The aim is to find, among 9 crystals of space group I-42m that contain selenium, one with a minimum direct gap of 0.73 eV within 0.04 eV. Candidates are calculated one at a time with LDA in GPAW. The structures used were those relaxed previously with r2SCAN, a separate method.

The mean atomic mass is already known for each candidate and is listed below.

| candidate | mean atomic mass (u) |
|---|---|
| MgIn2Se4 | 81 |
| CaCu2GeSe4 | 69 |
| HfZnCu2Se4 | 86 |
| MgAl2Se4 | 56 |
| Mg2GaCuSe4 | 62 |
| MgGa2Se4 | 69 |
| TiZnCu2Se4 | 70 |
| Li2MgGeSe4 | 53 |
| ZrZnCu2Se4 | 75 |

Earlier results for crystals of space group I-42m that contain selenium show that those with a higher mean atomic mass mostly have a smaller minimum direct gap. This guides the choice of candidates.

1. First, MgGa2Se4 is calculated, giving 1.05 eV.
2. Since the result is too high, ZrZnCu2Se4 is chosen next for its higher mean atomic mass of 75 u. The result is 0.73 eV.

This crystal fulfils the requirement. No further candidates are examined.